At which biaxial strain in the (001) plane does AlGaIn2O6 (Cm) have a band gap of 1.372 eV, within 0.005 eV? To be answered by PBEsol calculations in VASP 6.6.1. Runs are available only at 0, +1.5, +3 and +4.5 %.

Start at 0 %. Result: 1.408 eV.

Result of the first run is above the target. That run already sat at the limit of the range, so the search can only move one way. +3 % gives 1.348 eV.

A line through the last two results gives about +1.8 %. Nearest setting is +1.5 %, result 1.375 eV.

This is within the tolerance around the target of 1.372 eV, so the search ends here after three runs.